Calculations with r2SCAN in VASP are used to find a suitable share of Sb replaced by As for Al3GaSb4 (P-43m). The target is a transverse speed of sound of 2.68 km/s. The tolerance is 0.03 km/s. Runs are possible only at the following settings: 0, 25, 50, 75 and 100 %.

A first calculation is made at 50 %. It returns 2.97 km/s.
The result lies above the target. The direction of change is not yet known. The next run, at 75 %, gives 3.14 km/s.
Fitting a straight line to the last two runs gives an estimate of 7 %. The run is made at 0 %, the nearest available setting. The result is 2.69 km/s.
This meets the tolerance. The workflow ends the search.